### Reaching a target volume per atom in SrHfO3 (Pnma) by varying the share of Hf replaced by Nb

This study searches for the share of Hf replaced by Nb that brings the volume per atom of SrHfO3 (Pnma) to 13.124 Å³, to within 0.020 Å³, using PBEsol calculations in CP2K 2026.2. Only the settings 0, 25, 50, 75 and 100 % were available for the runs.

At 50 %, the first calculation gives a value of 13.296 Å³. To learn which way the value moves, a second run is made at 25 %, since the result so far is too high. This run gives 13.385 Å³. A straight line through the last two runs reaches the target at about 98 %. The nearest available setting is 100 %, which gives 13.132 Å³. The value is close enough to the target, and the search ends after three runs.